Among 11 crystals of three elements, we looked for a crystal whose formation energy came to −0.6068 eV/atom, to within 0.0800 eV/atom, running PBE+D3 in SIESTA for one candidate at a time.

The table below gave the volume per atom for every candidate, taken from earlier calculations.

```
candidate,structure,volume per atom (Å³)
ZnHgSe2,P3m1,25.73
Mg3AsP,Pmm2,22.92
AlGaO3,R-3,9.36
LiAuO,I4/mmm,13.33
GaIn3P4,P-43m,24.91
Ag2BrF,P4/nmm,20.16
Ba5CdO6,Pmmm,19.92
MgHgSe2,P3m1,27.57
GaInTe2,P-6m2,34.12
BaAg2S2,P-3m1,23.93
MgGeN2,R3m,12.38
```

For crystals of three elements, earlier results suggested that when the volume per atom was larger, the formation energy was mostly higher too. That steered the choice.

First up was Ag2BrF. Its formation energy was −0.7887 eV/atom.

It was too low, so we went for a crystal with a larger volume per atom. That was Mg3AsP, at 22.92 Å³, and it came out at −0.5781 eV/atom.

That matched −0.6068 eV/atom, which made this the crystal we had been after.